Finding the pressure at which CO2 (Pa-3) reaches a target band gap

We want a band gap of 8.80 eV for CO2 (Pa-3), within 0.02 eV. The setting to change is the pressure. All runs are HSE06+D3 calculations in VASP 6.6.1. The choice is limited to 0, 1, 2 and 4 GPa. A run at a setting in between is not possible.

The first setting is 1 GPa. It gives 8.68 eV. This lies below the target. A second run at 2 GPa shows the direction. It gives 8.79 eV. That is within the tolerance, so the search stops here.